In this exercise we look for the biaxial strain in the (0001) plane at which Ru4SiGe3 (R3) has a density of 9.49 g/cm³, within 0.03 g/cm³. The calculations are done with PET-OMat-S+D3(BJ) in UPET 0.3.1. The setting cannot be varied freely here, because results can be obtained at -2, -1, 0, +1 and +2 % and at no other values.

At −1 %, the starting point, the result is 9.91 g/cm³. So far the value is too high. Since stretching a crystal usually lowers its density, the next setting should lie on the side that corrects this, and we therefore try +1 %, which gives 9.64 g/cm³. A linear estimate from the last two points puts the target at roughly +2.1 %, so the next run is at +2 %, the nearest setting we can use. It yields 9.51 g/cm³. Since this is close enough to the target of 9.49 g/cm³, no further runs are needed.

All of the runs described above appear in the following table, kept in their original order.

```json
[
  {"strain (%)": -1, "density (g/cm³)": 9.91},
  {"strain (%)": 1, "density (g/cm³)": 9.64},
  {"strain (%)": 2, "density (g/cm³)": 9.51}
]
```